## Searching crystals of space group I4/mmm that contain silicon for a target elastic constant C11

We search 12 crystals of space group I4/mmm that contain silicon for one with an elastic constant C11 of 201.5 GPa to within 5.0 GPa, running PET-OMat-S calculations in UPET one candidate at a time. Earlier calculations give the formation energy of each candidate, listed below.

```
candidate,formation energy (eV/atom)
CoPt2Si6,-0.44
ZrCo2Si2,-0.80
Co2Ni3Si10,-0.41
Pt8SiGe3,-0.47
Ir3Ru2Si10,-0.42
Ni2Mo3Si10,-0.21
Ti2NiSi6,-0.35
CoIr2Si6,-0.47
NiPd2Si6,-0.25
ZrRu2Si2,-0.77
ZrCu2Si2,-0.49
SrLi2Si2,-0.31
```

Among crystals of space group I4/mmm that contain silicon, a higher formation energy has mostly gone with a lower elastic constant C11 in earlier results, which helps us decide what to try.

Our first calculation is for SrLi2Si2, and it gives an elastic constant C11 of 64.3 GPa. Since the result is below the target, we pick a crystal with a lower formation energy, namely ZrCo2Si2 (-0.80 eV/atom). It gives 285.7 GPa. With the result above the target, the next choice is Pt8SiGe3, which has a higher formation energy of -0.47 eV/atom. Its result is 335.8 GPa. With Pt8SiGe3, the result went the wrong way, so the formation energy clearly is not the whole story. We keep searching. With the result above the target, the next choice is Ti2NiSi6, which has a higher formation energy of -0.35 eV/atom. Its result is 204.7 GPa. This crystal is the one we were looking for, and the search stops here.